To find at which pressure the volume per atom of Si3N4 (Fd-3m) comes to 8.04 Å³, within 0.02 Å³, we ran calculations with PBE in VASP. Only the settings 0, 4, 8 and 16 GPa can be used for the calculations.

The first run, at 0 GPa, gives 8.43 Å³. So far the result is too high. It is known that pressure lowers the volume per atom, and this points to 4 GPa as the next setting. That run gives 8.32 Å³. A straight line through the last two runs reaches the target at about 14.2 GPa. The nearest available setting is 16 GPa, which gives 8.03 Å³. With this result inside the tolerance, the search for 8.04 Å³ is complete after three runs.